For Ge5Sn3Se4S4 (single layer), the biaxial strain in its plane is varied until the band gap reaches 0.98 eV, within 0.02 eV. Each value comes from PBEsol in GPAW. Settings available for runs: 0, +1, +2 and +3 %. Intermediate values are not covered.

We start at 0 % and obtain 0.58 eV. +2 % is tried next and gives 0.85 eV. It was the only direction left, because the first run used an extreme setting and its value was too low. A straight line through the last two runs reaches the target at about +3.0 %. The nearest available setting is +3 %, which gives 0.98 eV. This matches the target of 0.98 eV within tolerance. The search stops after three runs.